The biaxial strain in the (0001) plane is varied until the in-plane stress of Sc4AlN5 (R-3m), calculated with PET-OMAD-S in UPET, lies within 1.0 GPa of -6.1 GPa. The choice is limited to -2.4, -1.2, +1.2 and +2.4 %, since runs are possible only there.

A first run at +1.2 % yields 5.5 GPa. The value so far is too high. Since more stretching needs more tensile stress, the next setting is -1.2 %, which gives -6.2 GPa. That is close enough to -6.1 GPa. The search needed two runs in all. Interpolating between the runs gives about -1.18 % for exactly -6.1 GPa.